### Finding the biaxial strain in the (0001) plane that gives ScMnIn2Ni4 (R-3m) a set density

The aim is to find the biaxial strain in the (0001) plane that gives ScMnIn2Ni4 (R-3m) a density of 7.87 g/cm³, to within 0.02 g/cm³. We run calculations with PBE in VASP 6.6.1 to find it. Only the following settings are possible for the runs: -1.5, -0.75, 0, +0.75 and +1.5 %.

The first result, at 0 %, is 7.96 g/cm³. It is known that stretching a crystal usually lowers its density. The current value is too high, so the next setting was +0.75 %. This run gave 7.88 g/cm³. That is close enough to the target of 7.87 g/cm³. The search stops here.